# Search of crystals that contain phosphorus by band gap

Task: among 12 crystals that contain phosphorus, find one with a band gap of 1.6 eV, within 0.1 eV. Each candidate is calculated in turn with HSE06+D3(BJ) in VASP. Before these calculations, the structures were relaxed with PBEsol.

The mean atomic mass of each candidate is already known:

| candidate | mean atomic mass (u) |
|---|---|
| Al5Sb2P3 (I-4m2) | 47 |
| GaInSbP (R3m) | 84 |
| BP (wurtzite) | 21 |
| In5BP2N4 (P3m1) | 59 |
| K10Au2As3P (P3m1) | 65 |
| Al3In2As2P3 (R3m) | 55 |
| Na3PSe2S2 (P2_1) | 40 |
| Na6AsPSe4S4 (P1) | 43 |
| Si2As3PO14 (P1) | 27 |
| Ga5SbAs2P2 (I-4m2) | 68 |
| K10Au2AsP3 (P3m1) | 60 |
| GaSb2AsP2 (P3m1) | 75 |

Earlier results for crystals that contain phosphorus show that a higher mean atomic mass mostly goes with a smaller band gap. We use this to choose. The first candidate is GaSb2AsP2. Its band gap comes out as 0.0 eV. The result is below the target. We pick a crystal with a lower mean atomic mass. This is Al5Sb2P3, at 47 u. It gives 1.6 eV. This is the crystal we were looking for.